We search for the biaxial strain in the (100) plane that brings the band gap of SiGeN2O (P2_1) to 4.410 eV within 0.020 eV, using r2SCAN+D3(BJ) in GPAW. The structures are relaxed with PBE first and then used as they are. We can run calculations only at -2, -1, 0, +1 and +2 %.

The search begins at 0 %, which gives 4.222 eV. Too low. Since one point does not fix the direction, a second run at +2 % follows and yields 3.900 eV. The linear estimate from the last two runs puts the target near -1.2 %. We run the closest setting, -1 %, and get 4.326 eV. From the last two runs, a linear estimate gives about -1.6 %. The closest setting is -2 %, and it gives 4.397 eV. That meets the target of 4.410 eV within the tolerance, and the search stops.